The question is at which biaxial strain in the (001) plane the density of MnPb4Te3S2 (C2/m) reaches 7.69 g/cm³, within 0.02 g/cm³. I answered it with calculations using PBEsol in VASP. As for the grid, it covers 0, +1, +2 and +3 % and nothing in between, since no other settings could be run.

First try: +3 %, which gives 7.47 g/cm³. Given that stretching a crystal usually lowers its density and that the result is too low, +1 % is next. That run returned 7.70 g/cm³. That is within tolerance of the target, so the search stops here.